Here 14 crystals of space group P3m1 are searched for a Fermi velocity of 3.51 ×10⁵ m/s, within 0.10 ×10⁵ m/s. PBE runs in GPAW take them one after another. Structures come from an earlier relaxation with PBEsol. Candidates with their known mean atomic mass:

| candidate | mean atomic mass (u) |
|---|---|
| TiMoSi | 57 |
| MnCrAsP | 53 |
| TiMoC | 52 |
| TaNbC | 95 |
| AuBiSe2 | 141 |
| TaSiC2 | 58 |
| AlGaSbN | 58 |
| TaNbP2 | 84 |
| HfWCN | 97 |
| Co2NiRu | 69 |
| NbMoN2 | 54 |
| NiAuPdSn | 120 |
| TiMoGe | 72 |
| HfSnSO | 86 |

The choice rests on earlier results for crystals of space group P3m1. There, the Fermi velocity is mostly higher where the mean atomic mass is higher. The first candidate is AuBiSe2. Its Fermi velocity comes out as 4.39 ×10⁵ m/s. Too high. A crystal with a lower mean atomic mass comes next: NiAuPdSn, at 120 u. It gives 4.76 ×10⁵ m/s. The rule of thumb fails for NiAuPdSn, whose result drifted from the target. More than mean atomic mass is at work. To bring the value down, the next candidate has a lower mean atomic mass: HfWCN (97 u). It returns 4.08 ×10⁵ m/s. The last result is above the target, so the search moves to a lower mean atomic mass. TaNbP2, with 84 u, gives 2.03 ×10⁵ m/s. Joining the last two results by a straight line points to a mean atomic mass of roughly 93 u. TaNbC lies nearest with 95 u and yields 3.49 ×10⁵ m/s. Done in five runs: this crystal is the one that was looked for.